The task was to set the biaxial strain in the (001) plane so that YGaN2 (P-4m2) had a mean nearest-neighbour distance of 2.058 Å, within 0.001 Å. Calculations with PBEsol in VASP 6.6.1 answered it. We could run the calculations at -3, -2, -1 and 0 % and at no other settings.

First we tried 0 %. That gave 2.064 Å. So far the result was too high. It is known that stretching a crystal usually moves its atoms apart. That pointed to -2 % as the next setting. The run gave 2.053 Å. We drew a straight line through the last two results. It hit the target near -1.1 %. We ran the closest setting, -1 %, and got 2.058 Å. The result was close enough to the target of 2.058 Å. The search ended after three runs.